# Selection of a crystal from crystals of three elements by its minimum direct gap

The aim is to find which of 16 crystals of three elements has a minimum direct gap of 4.1 eV within 0.2 eV. Calculations with G0W0@PBE in VASP treat the candidates one after the other. Before computing these values, we optimize the structures with PBEsol. For every candidate, the mean atomic mass is already known and appears in the table below.

```json
[
  {"candidate": "Sr3PN", "structure": "Pm-3m", "mean atomic mass (u)": 62},
  {"candidate": "Ga3AlN4", "structure": "Pm", "mean atomic mass (u)": 37},
  {"candidate": "ScBiO3", "structure": "P6_3/mmc", "mean atomic mass (u)": 60},
  {"candidate": "AgHF2", "structure": "R-3m", "mean atomic mass (u)": 37},
  {"candidate": "Ag2BrCl", "structure": "P3m1", "mean atomic mass (u)": 83},
  {"candidate": "KHF2", "structure": "I4/mcm", "mean atomic mass (u)": 20},
  {"candidate": "LaScO3", "structure": "P3m1", "mean atomic mass (u)": 46},
  {"candidate": "AlGa2P3", "structure": "P3m1", "mean atomic mass (u)": 43},
  {"candidate": "YNbO4", "structure": "Cmmm", "mean atomic mass (u)": 41},
  {"candidate": "TiNiSn", "structure": "half-Heusler", "mean atomic mass (u)": 75},
  {"candidate": "Al4Sb3As", "structure": "P-4m2", "mean atomic mass (u)": 69},
  {"candidate": "Ca2OsH6", "structure": "Fm-3m", "mean atomic mass (u)": 31},
  {"candidate": "NaNbO3", "structure": "cubic perovskite", "mean atomic mass (u)": 33},
  {"candidate": "KAlTe2", "structure": "I4/mcm", "mean atomic mass (u)": 80},
  {"candidate": "Y2SeO2", "structure": "I4/mmm", "mean atomic mass (u)": 58},
  {"candidate": "YAlO3", "structure": "P6_3/mmc", "mean atomic mass (u)": 33}
]
```

The choice of candidates follows a trend seen in earlier results for crystals of three elements. In these, a higher mean atomic mass usually comes with a smaller minimum direct gap. The first candidate is YAlO3, whose minimum direct gap comes out at 5.9 eV. This is too high, so we turn to a crystal with a higher mean atomic mass: AlGa2P3, with a mean atomic mass of 43 u, gives 2.8 eV. Since the result is too low, the next candidate has a lower mean atomic mass. AgHF2 (37 u) gives 4.6 eV. To bring the value down, we move to YNbO4, which has a higher mean atomic mass (41 u). Its result is 3.9 eV. This crystal is therefore the one we look for, and the search ends.